To find a maximum zone-centre phonon frequency without LO shift of 1315.52 cm⁻¹, within 10.00 cm⁻¹, among 11 crystals that contain zirconium, we calculate the maximum zone-centre phonon frequency without LO shift of single candidates in turn, with r2SCAN in GPAW 26.7.0. Before any calculation, we already know the mean atomic mass of each candidate, as listed below.

| candidate | structure | mean atomic mass (u) |
|---|---|---|
| ZrNiSn | half-Heusler | 89.5 |
| ZrCoAs | half-Heusler | 75.0 |
| ZrCoP | half-Heusler | 60.4 |
| ZrHfSi2 | P4/mmm | 81.5 |
| Zr2Cd | I4/mmm | 98.3 |
| ZrH | P4_2/mmc | 46.1 |
| ZrZn3 | Fm-3m | 71.8 |
| ZrGa3 | Cu3Au type | 75.1 |
| ZrAg | P4/nmm | 99.5 |
| ZrZn2 | cubic Laves | 74.0 |
| ZrHfB2 | P4/mmm | 72.8 |

A useful guide comes from earlier results for crystals that contain zirconium. Those with a higher mean atomic mass mostly have a lower maximum zone-centre phonon frequency without LO shift, so we pick candidates with this in mind.

We begin with ZrNiSn, for which the calculation gives 227.33 cm⁻¹. We fall short of the target, so the next candidate is ZrH, with a lower mean atomic mass of 46.1 u. Its result is 1318.28 cm⁻¹. The search is finished, since this crystal comes close enough to 1315.52 cm⁻¹. It took two runs.